Our goal is a crystal with a mean nearest-neighbour distance of 1.995 Å, within 0.030 Å, chosen from 13 crystals that contain tin. The calculations use PBE in the unnamed code, and we run them for one candidate at a time. The following table gives the mean atomic mass of each candidate. These values are known before the search begins.

```
candidate            mean atomic mass (u)
VNi2Sn (Heusler)                    71.76
Ti5SnC6 (C2/m)                      35.84
RbTlSnF6 (P3m1)                     58.06
Zn4SiGe2SnN8 (P1)                   41.60
Si2SnPbC2 (Imm2)                    67.68
SiGeSnAs4 (P2)                      74.16
ZrSn2Pb3O9 (P-3m1)                  72.95
CaZr2SnSe6 (P4/mmm)                 81.51
Zn2SnO4 (Pbam)                      44.78
ZrSnO4 (I4_1/a)                     45.66
Cu3Sn2Bi3 (P4mm)                   131.87
SnSO (P4/nmm)                       55.59
SiSn (wurtzite)                     73.40
```

Earlier calculations on crystals that contain tin show a trend that guides our choice: crystals of this kind with a higher mean atomic mass mostly have a larger mean nearest-neighbour distance. The first candidate is ZrSnO4. Its mean nearest-neighbour distance comes out as 2.027 Å. To bring the value down, a crystal with a lower mean atomic mass is needed. Zn2SnO4, with a mean atomic mass of 44.78 u, gives 1.976 Å. This matches the target of 1.995 Å, so this crystal is the one we were looking for. The search took two runs.